We want the biaxial strain in the (001) plane at which the density of states near the Fermi level of Fe2Co (Fmmm) reaches 0.708 states/eV per atom, within 0.005 states/eV per atom. PBEsol calculations in FLEUR MaX-R8.1 answer this. PBE provides the relaxed structures. The calculations here start from them. Only a fixed set of settings is available: -3, -2, -1 and 0 %.

We begin with 0 %. This gives 0.684 states/eV per atom.

With the first run placed at the extreme end of the range and its result too low, the search could only move in one direction. -2 % was therefore tried next, giving 0.741 states/eV per atom.

A straight line through the last two runs reaches the target at about -0.8 %. The nearest available setting is -1 %. It gives 0.709 states/eV per atom.

This is close enough. We end the search here.

Read the table from top to bottom to follow the runs as they happened.

\begin{tabular}{lr}
\hline
strain (\%) & DOS within 0.2 eV of the Fermi level (states/eV per atom) \\
\hline
0 & 0.684 \\
-2 & 0.741 \\
-1 & 0.709 \\
\hline
\end{tabular}